### TaVWN3 (Amm2): finding the pressure that gives a target volume per atom

At which pressure does the volume per atom of TaVWN3 (Amm2) come to 9.643 Å³, within 0.008 Å³? This is determined here by calculations with PBEsol, carried out in Quantum ESPRESSO 7.5. Runs can be performed at 0, 1.5, 3 and 6 GPa, and at no settings in between.

Starting from 0 GPa, the first result is 9.725 Å³.

At this point the result is too high. It is known that pressure lowers the volume per atom. This points the search toward 3 GPa, where the value is 9.647 Å³. This is within the tolerance of the target, so the search ends here.